At which pressure does ZnGeN2 (R3m) attain a minimum optical phonon frequency of 117.92 cm⁻¹, within 0.40 cm⁻¹? The question was addressed by a series of PBEsol calculations in VASP. Only the settings 0, 3, 6 and 12 GPa can be used for the runs.

At 12 GPa, the first calculation yielded 111.56 cm⁻¹.

A value that was too low was obtained with the first run, which used an extreme setting. Settings on one side only are left to be tried. 3 GPa was run next and yielded 117.75 cm⁻¹. With this result inside the tolerance, the search was concluded after two runs.